Among 14 crystals of space group P1, one with a formation energy of -0.648 eV/atom, within 0.090 eV/atom, was sought. Candidates were calculated one after another with PBEsol in VASP 6.6.1. The volume per atom of each candidate was known from earlier calculations and is listed below.

| candidate | volume per atom (Å³) |
|---|---|
| Ga5InAs2P4 | 21.700 |
| AlGa10SbP12 | 20.615 |
| AlIn7O12 | 11.811 |
| Zr7HfO16 | 11.617 |
| Ga4In2As3P3 | 23.008 |
| Al5In3O12 | 9.550 |
| Li4SiGeS6 | 19.529 |
| Zn2Ag4Si2S7O | 19.607 |
| Mg4ZnCdO6 | 12.510 |
| HfSnSe3S | 22.154 |
| Sc2Al2GaInN6 | 10.254 |
| TaNbSb2 | 20.684 |
| Zr3HfSe8 | 22.600 |
| Al3Ga2InAs3P3 | 22.339 |

Earlier results for crystals of space group P1 showed that those with a larger volume per atom mostly had a higher formation energy. This trend guided the choice of candidates. The first calculation, for Sc2Al2GaInN6, returned -1.059 eV/atom. Too low. A larger volume per atom was sought, and Mg4ZnCdO6, at 12.510 Å³, gave -2.218 eV/atom. With Mg4ZnCdO6 the result moved away from the target, contrary to the rule of thumb. More than the volume per atom was involved, so the search went on. Since the value fell short of the target, TaNbSb2 was chosen for its larger volume per atom of 20.684 Å³. Its result was -0.111 eV/atom. Linear estimate of the volume per atom at the target: about 18.601 Å³. Nearest remaining candidate: Li4SiGeS6 (19.529 Å³). Result: -0.994 eV/atom. A linear estimate from the last two results placed the target near a volume per atom of 19.982 Å³. The closest candidate left was Zn2Ag4Si2S7O, at 19.607 Å³, which gave -0.616 eV/atom. The match was found here, after five runs.